Target: an electronic permittivity of 5.9, within 0.1, among 13 crystals of three elements. Each candidate is calculated separately with PBE in Quantum ESPRESSO. The crystal structures were relaxed beforehand with LDA. The candidates and their band gap, taken from earlier calculations:

| candidate | structure | band gap (eV) |
|---|---|---|
| CaTiO3 | P4mm | 2.3 |
| CaZnO2 | P3m1 | 1.8 |
| PbTiO3 | P4mm | 1.6 |
| KNbO3 | P4mm | 1.7 |
| Al3InN4 | Pm-3m | 2.2 |
| Na3ClO | Pm-3m | 2.3 |
| HfSiO4 | I-4m2 | 4.2 |
| ScInN2 | P3m1 | 1.6 |
| Rb2TeCl6 | Fm-3m | 2.3 |
| Zr2SN2 | P6_3/mmc | 0.6 |
| ScAlN2 | P-6m2 | 1.8 |
| BaTiO3 | P4mm | 1.9 |
| SrTiO3 | P4mm | 2.0 |

Trend for crystals of three elements from earlier results: larger band gap, mostly lower electronic permittivity. The search follows this trend.

First, CaZnO2 is calculated, giving 4.1. The value is below the target. The next candidate, Zr2SN2, has a smaller band gap (0.6 eV) and gives 9.6. Too high. Moving to a larger band gap, KNbO3 (1.7 eV) is calculated next and gives 5.9. This is within the tolerance of the target, so this crystal is the one sought.